Finding the biaxial strain in the (100) plane that gives Sr2TiO4 (I4/mmm) a target maximum zone-centre phonon frequency without LO shift

Using UPET 0.3.1 at the PET-MAD-S 1.6+D3(BJ) level, we search for the biaxial strain in the (100) plane that brings the maximum zone-centre phonon frequency without LO shift of Sr2TiO4 (I4/mmm) to 555 cm⁻¹ within 2 cm⁻¹. We considered exclusively the values -1.5, -0.75, 0, +0.75 and +1.5 %.

At 0 %, the initial calculation yields 571 cm⁻¹.

Above target after one run, the search continues at +0.75 %, with a result of 560 cm⁻¹.

Further along, at +1.5 %, the result is 554 cm⁻¹.

Since this matches the target of 555 cm⁻¹ within the tolerance, no further runs are needed.